### Adjustment of biaxial strain in the (0001) plane to meet a mean nearest-neighbour distance specification for WS2 (P6_3/mmc)

This memo reports a search for the biaxial strain in the (0001) plane at which WS2 (P6_3/mmc) has a mean nearest-neighbour distance of 2.3818 Å, to within 0.0007 Å. All runs use LDA in ABINIT. Only the following settings can be checked: -0.75, 0, +0.75 and +1.5 %.

The first run, at 0 %, gives 2.3857 Å. The value so far is too high. Since stretching a crystal usually moves its atoms apart, the next run moves to −0.75 %, which gives 2.3813 Å. This lies within tolerance of the target of 2.3818 Å, and the search ends after two runs.